Finding the pressure at which La2TeS2 (I4/mmm) has the desired band gap

The aim is to find the pressure at which the band gap of La2TeS2 (I4/mmm) comes to 0.96 eV, within 0.02 eV. Calculations with PBEsol in VASP 6.6.1 are used for this. Runs may be made at 0, 2, 4 and 6 GPa. No other settings are possible.

A first run is made at 0 GPa. It gives 1.07 eV. The first value, obtained at the extreme setting, exceeds the target. Only one side is left open, and the next run, with 2 GPa, gives 0.97 eV. This is within the tolerance, and the search ends here.